## Share of Al replaced by Na required for a given distance to the site's neighbours of Al2Cu (I4/mcm)

The aim is to find the share of Al replaced by Na at which Al2Cu (I4/mcm) has a distance to the site's neighbours of 3.000 Å, within 0.003 Å. The distance to the site's neighbours is calculated with PBEsol in the unnamed code. Only the settings 0, 3.12, 6.25 and 25 % are accessible to the calculations.

Starting point: 25 %, with a result of 3.023 Å. Because the starting setting lies at the edge of the range and its result is too high, the remaining settings all lie on one side. Of these, 6.25 % is run next and yields 3.002 Å. That lies within the tolerance, so no further run is needed. Total: two runs.